**Screening crystals that contain magnesium for a wanted mean nearest-neighbour distance**

We have 8 crystals that contain magnesium and want the one whose mean nearest-neighbour distance is 2.56 Å, within 0.03 Å. Each candidate gets its own MACE-MPA-0 calculation in MACE, one after another.

To guide the choice, this is the mean atomic mass of every candidate, already known:

```
candidate          mean atomic mass (u)
Mg2Cd3O5 (I-4m2)                  46.58
MgCdSe2O8 (C2/m)                  35.22
MgPbTeSe (R3m)                   109.52
Li2MgZrO4 (I-4m2)                 24.18
MgZn3CdO5 (Cm)                    41.28
MgZnCd2O4 (Amm2)                  47.31
MgTiB2O6 (R-3)                    18.98
MgMn5Se3S3 (P3m1)                 52.67
```

For crystals that contain magnesium, earlier results show that the mean atomic mass and the mean nearest-neighbour distance mostly rise together, with a higher mean atomic mass going along with a larger mean nearest-neighbour distance, and that guides the search. We start with MgZnCd2O4, and its mean nearest-neighbour distance comes out as 2.06 Å. The value is too low. The next choice is therefore MgMn5Se3S3, which has a higher mean atomic mass of 52.67 u, and its result is 2.50 Å. Since that is too low, MgPbTeSe, with a higher mean atomic mass of 109.52 u, is next. Result: 2.96 Å. Let me sum up where we are. The rule behind the search, together with the results in hand, narrows the mean atomic mass of the crystal we need to the range from 52.67 u to 109.52 u. None of the remaining untried candidates sits inside it, so the search stops here. The closest value we saw was 2.50 Å, and it belongs to MgMn5Se3S3.